We calculate the volume per atom of CsPbI3 (I4/mcm) with AM05 in SIESTA at several values of the strain along [100] under uniaxial stress, and stop when it reaches 49.08 Å³ within 0.02 Å³. We restrict the search to 0, +1.2, +2.4 and +3.6 %, since the setup allows runs at these settings only.

Our first run uses +3.6 % and returns 49.38 Å³. The result so far is too high. Since stretching a crystal usually gives it more volume, the search moves to +1.2 %, which gives 49.08 Å³. The value is close enough to 49.08 Å³, so no further runs follow.